# Target band gap of SiGeO4 (P321): search over biaxial strain in the (0001) plane

The band gap of SiGeO4 (P321) is to reach 4.668 eV, within 0.005 eV, by choice of the biaxial strain in the (0001) plane. Runs use r2SCAN in GPAW 26.7.0. No settings other than -2.4, -1.6, -0.8 and 0 % are available for runs.

Starting at 0 % gives 4.635 eV.

Run one, at the limit of the range, gave too low a value, which leaves the settings on one side. Of these, -0.8 % is next and yields 4.670 eV.

That is close enough to the target, so the search stops here.

Exactly 4.668 eV lies at about -0.754 %, by interpolation between runs.